Calculations with PW91 in SIESTA serve to find the pressure that brings the density of Ti4O5 (I4/m) to 5.17 g/cm³, to within 0.01 g/cm³. Calculations are available only at 0, 3, 6 and 12 GPa, so the answer must be chosen from these settings.

At 0 GPa, the starting point, the result is 4.91 g/cm³. It is known that pressure raises the density. The present value is too low, so the search moves to 3 GPa and obtains 4.98 g/cm³. A linear estimate places the target at about 11.1 GPa. At 12 GPa, the nearest available setting, the result is 5.18 g/cm³. This agrees with the target of 5.17 g/cm³ within the tolerance, so the search ends after three runs.